Calculations with PBEsol in Quantum ESPRESSO 7.5, done one candidate at a time, are used to find which of 10 crystals that contain vanadium has a maximum atomic spin moment of 0.7 μB within 0.1 μB. The crystal structures had been relaxed with PBE before these calculations. From earlier calculations, the density of states near the Fermi level of every candidate is already known:

```
candidate,DOS within 0.2 eV of the Fermi level (states/eV per atom)
Ca2VMnO6 (P4/mmm),0.206
VNiSi (half-Heusler),1.345
VAu4 (I4/m),1.005
Li2VS2 (P-4m2),0.445
Sr2VMnO6 (P4/mmm),0.204
Zr2HfVN4 (P4mm),0.528
Ba2VNiO6 (P4/mmm),0.545
HfVC (P3m1),1.081
NbVO4 (Cmmm),0.592
V2NiPt3Si2 (Pm),0.789
```

Among crystals that contain vanadium, a higher density of states near the Fermi level has mostly gone with a smaller maximum atomic spin moment in earlier results, and the search uses this to choose.

The first candidate is NbVO4, with a maximum atomic spin moment of 1.3 μB.

With the result too high, V2NiPt3Si2 is chosen for its higher density of states near the Fermi level of 0.789 states/eV per atom. It returns 0.7 μB.

This is the crystal the search was looking for, found after two runs.